**Adjusting pressure to reach a target lattice parameter a in Cr4AlCuS8 (F-43m)**

We want the pressure at which Cr4AlCuS8 (F-43m) has a lattice parameter a of 9.680 Å, with a tolerance of 0.020 Å. Each run is a PBEsol calculation in SIESTA. For this question, the set of allowed settings is fixed: 0, 4, 8 and 12 GPa.

The first setting tried is 0 GPa, which gives 9.844 Å. At this point the result is too high. It is known that pressure usually shortens the lattice parameters. Applying this, the next setting is 8 GPa, and the run gives 9.623 Å. The target lies between the results at 0 GPa and 8 GPa. So the next run is at 4 GPa, which lies between them. It gives 9.725 Å. No available setting meets the tolerance. The settings 4 GPa and 8 GPa are neighbours, and the target of 9.680 Å falls between their results. Of these, 4 GPa comes closest, with 9.725 Å. Linear interpolation between them places the target at about 5.8 GPa.